**Tuning the minimum direct gap of HgCl (I4/mmm) by biaxial strain in the (100) plane**

This search determines the biaxial strain in the (100) plane that brings the minimum direct gap of HgCl (I4/mmm) to 3.061 eV, within 0.020 eV. Calculations use r2SCAN and are performed in VASP 6.6.1. Structural relaxation was performed separately, with r2SCAN+D3(BJ). Runs are available only at the following settings: -2, -1, 0, +1 and +2 %.

The initial calculation at 0 % yields 3.337 eV.

Since the value exceeds the target and a single point gives no slope, a run at -1 % follows. Result: 3.434 eV.

Assuming a linear dependence between the last two runs gives +2.8 %. The closest setting available, +2 %, yields 3.060 eV.

The tolerance is met. No further runs are made.